Searching among crystals that contain niobium for a crystal with a target mean nearest-neighbour distance

Out of 13 crystals that contain niobium we seek one whose mean nearest-neighbour distance is 2.608 Å to within 0.030 Å, computing the mean nearest-neighbour distance for one candidate at a time with vdW-DF-C09 in SIESTA. The mean atomic mass of each candidate is already known and is listed below.

\begin{tabular}{lrr}
\hline
candidate & structure & mean atomic mass (u) \\
\hline
TaNbW2Se8 & P-6m2 & 106.11 \\
Ba2LaNbO6 & C2/m & 60.25 \\
LiNbO3 & R-3c & 29.57 \\
NbInSi2O8 & I-4m2 & 32.66 \\
NbN & rock salt & 53.46 \\
Nb2TeSe2S & P3m1 & 83.90 \\
LuNbO4 & C2/m & 55.31 \\
ScNbP2I2 & Pm & 75.60 \\
Nb3AlNiMo3 & Pmm2 & 81.53 \\
Li2TaNbO6 & R-3 & 38.37 \\
TaNbCN & P6\_3mc & 74.97 \\
Na2NbSbO6 & R-3 & 35.66 \\
TaNbP2 & P3m1 & 83.95 \\
\hline
\end{tabular}

Earlier results for crystals that contain niobium show that those with a higher mean atomic mass mostly have a larger mean nearest-neighbour distance. This guides the choice of the next candidate.

The first candidate is Nb3AlNiMo3, with a mean nearest-neighbour distance of 2.549 Å.

Because the last result falls short of the target, Nb2TeSe2S is taken next for its higher mean atomic mass of 83.90 u. Its result is 2.601 Å.

With this the search is complete. This crystal meets the target of 2.608 Å within the tolerance.